### Finding the pressure that gives Pt (fcc) a target shortest interatomic distance

The aim is to find the pressure at which Pt (fcc) has a shortest interatomic distance of 2.696 Å to within 0.009 Å, using PBEsol in the unnamed code. The settings open to us are limited to -2, -1, 0, 3, 7, 15, 30, 50, 75 and 100 GPa.

A first calculation at 0 GPa yields 2.771 Å.

The current value is too high. As pressure usually brings the atoms closer together, 15 GPa is the sensible next step, and it gives 2.728 Å.

The last two points, joined by a straight line, meet the target at about 26.2 GPa. We used 30 GPa, the nearest setting, which gives 2.694 Å.

That meets the tolerance, and the search finishes after three runs.